# Finding the pressure that gives Sr2ZrSnO6 (P4/mmm) a chosen change in volume per atom

At which pressure does the change in volume per atom of Sr2ZrSnO6 (P4/mmm) come to -2.8 %, within 0.3 %? Calculations with PBEsol in GPAW give the answer. Results can be looked up for the settings 3, 6, 9 and 12 GPa, but not for any intermediate setting.

We start at 6 GPa, which gives -3.4 %. The result is below the target. A single run does not tell us the direction, so a second one follows at 12 GPa, giving -6.2 %. The change went the wrong way, so we reverse and run at 3 GPa, which yields -1.8 %. For the settings available, -2.8 % cannot be hit. It lies between the results of the neighbouring settings 3 GPa and 6 GPa, and neither is within the tolerance. The nearest result is -3.4 %, from 6 GPa. Drawing a straight line between the two gives about 4.9 GPa for the target.